Here the task is to find, among 8 single layers that contain iodine, a crystal whose energy above the bulk is 0.22 J/m², with a tolerance of 0.01 J/m². Each candidate is calculated separately with r2SCAN+D3(BJ), running the unnamed code.

Here is the mean nearest-neighbour distance of each candidate, as found in earlier calculations.

| candidate | mean nearest-neighbour distance (Å) |
|---|---|
| Hg3AsSe3SI | 2.5051 |
| Ga2AsI | 2.5281 |
| Ga2SnI6 | 2.6299 |
| ZnI2 | 2.6248 |
| NbI2O | 2.3330 |
| MgI2 | 2.9251 |
| ThTe2I2 | 2.9988 |
| LaYI2O2 | 2.6490 |

I rely on a pattern seen earlier for single layers that contain iodine: those with a larger mean nearest-neighbour distance mostly show a lower energy above the bulk. I start with NbI2O, whose energy above the bulk comes out at 0.26 J/m². Since the value lies above the target, I choose a crystal with a larger mean nearest-neighbour distance. This is Hg3AsSe3SI (2.5051 Å), which gives 0.36 J/m². With Hg3AsSe3SI the value went the wrong way, contrary to the rule of thumb. Clearly the mean nearest-neighbour distance does not decide everything, and the search continues. Since the value lies above the target, I choose a crystal with a larger mean nearest-neighbour distance. This is ThTe2I2 (2.9988 Å), which gives 0.22 J/m². That meets the target 0.22 J/m² within the tolerance, so the search ends with this crystal.